At what biaxial strain in the (100) plane does the density of InB2N3 (Cmc2_1) reach 5.96 g/cm³, to within 0.01 g/cm³? We answer this with calculations using PBEsol in Quantum ESPRESSO 7.5. Only the settings -1.5, -0.75, 0, +0.75 and +1.5 % are open to calculation, and no values in between can be tried.

The first run, at -1.5 %, gives 6.10 g/cm³. So far the value is too high. Physics gives a clear hint here: stretching a crystal usually lowers its density. Following that hint, we move to 0 % and obtain 5.96 g/cm³. The search is finished, since this value is close enough to 5.96 g/cm³. It took two runs.